Matching the density of ZrSiS (P4/nmm) to a target value through the biaxial strain in the (110) plane

The aim is a density of 5.123 g/cm³ for ZrSiS (P4/nmm), within 0.010 g/cm³. The biaxial strain in the (110) plane required is searched for with PBEsol in Quantum ESPRESSO 7.5. No settings other than -0.8, 0, +0.8 and +1.6 % were considered in the runs.

A first run at 0 % gives 5.059 g/cm³.

It is known that stretching a crystal usually lowers its density. As the current value is too low, −0.8 % is run next and gives 5.124 g/cm³.

With this, the tolerance is satisfied. In total, two runs were made.

An interpolation between the runs gives about −0.788 % as the setting for exactly 5.123 g/cm³.